## Finding the share of Y replaced by Lu that gives Y2O3 (R-3c) the band gap we want

This example shows how to search for the share of Y replaced by Lu that brings the band gap of Y2O3 (R-3c) to 6.34 eV, within 0.04 eV. Each run is an mBJ calculation in VASP. The crystal structures used here had already been relaxed with PBEsol, which is a different method. Each calculation has to use one of the settings listed here: 0, 25, 50, 75 and 100 %.

The first run, at 75 %, gives 6.90 eV. This is above the target. To see which way to move, we need a second run, so we try 100 % and get 6.98 eV. The last step went the wrong way, so we try 50 %, on the other side. It gives 6.62 eV. If we draw a straight line through the last two results, it meets the target at roughly 11 %. We therefore run at 0 %, the closest available setting, and get 6.14 eV. The last two runs define a straight line, which crosses the target near 21 %. The closest setting on offer is 25 %. It gives 6.36 eV. This is near enough to 6.34 eV, so we stop after five runs.